Calculations in Quantum ESPRESSO 7.5 with LDA give the ionisation energy of one candidate at a time. The search covers 13 films with (110) faces. The target is 3.019 eV, within 0.200 eV. The structures were relaxed beforehand with PBE, a different method.

We start from earlier calculations. They give the following band gap for the candidates.

```
candidate	crystal structure	film	band gap (eV)
CsTlI2(110)	–	11 Å, Tl at the surface	2.65
In2SbAs(110)	–	9 Å, Sb at the surface	0.44
Cd2TeSe(110)	–	9 Å, Te at the surface	1.04
Al3PN2(110)	Cmc2_1	15.1 Å	2.26
PbSe(110)	rock salt	4.4 Å	1.46
SiO2(110)	I-4	12.5 Å	3.61
Sc2Si2O7(110)	C2/m	5.1 Å	3.48
CdTe(110)	zinc blende	11.7 Å	1.08
CsRbI2(110)	–	11 Å, Rb at the surface	3.13
LaH3(110)	Fm-3m	11.8 Å	0.67
YScN2(110)	P4/mmm	4.7 Å	0.32
CdSe(110)	–	9 Å, Se at the surface	1.17
HfC(110)	zinc blende	3.6 Å	0.58
```

We can use a trend here. Earlier results for films with (110) faces show that the ionisation energy is mostly higher where the band gap is larger. This points to the next candidate.

The search begins with Cd2TeSe(110). It gives 5.439 eV. Too high. We move to a smaller band gap and pick YScN2(110) (0.32 eV). The result is 3.202 eV. It meets the tolerance. This crystal is the answer, found after two runs.